Calculations with LDA in GPAW are used to determine the strain along [001] under uniaxial stress at which CoBiS3 (P4mm) reaches a mean nearest-neighbour distance of 2.287 Å, allowing a deviation of 0.001 Å. Calculations are available only at -2, -1, 0, +1 and +2 %, so the answer can be given only in terms of these settings.

The first setting tried is -2 %, which gives 2.280 Å. It is established that stretching a crystal usually moves its atoms apart. As the value found up to this point is too low, the search continued at 0 %, where the calculation gave 2.287 Å. The result is thus within the tolerance, which concludes the search after two runs.